Problem: at which biaxial strain in the (0001) plane does the volume per atom of SrSn2As2 (R-3m) reach 28.34 Å³, to within 0.05 Å³? This is answered by calculations with MACE-MPA-0 in MACE. The runs are restricted to -1.6, -0.8, 0, +0.8 and +1.6 %, and no other settings are available.

We start at 0 % and obtain 28.43 Å³.

The value so far is too high. Since stretching a crystal usually gives it more volume, the next setting to try is −0.8 %, which gives 28.20 Å³.

Between the neighbouring settings −0.8 % and 0 % the result passes 28.34 Å³, but neither comes within the tolerance. The best available is 0 %, giving 28.43 Å³. Drawing a straight line between the two results, the target would be reached at about −0.31 %.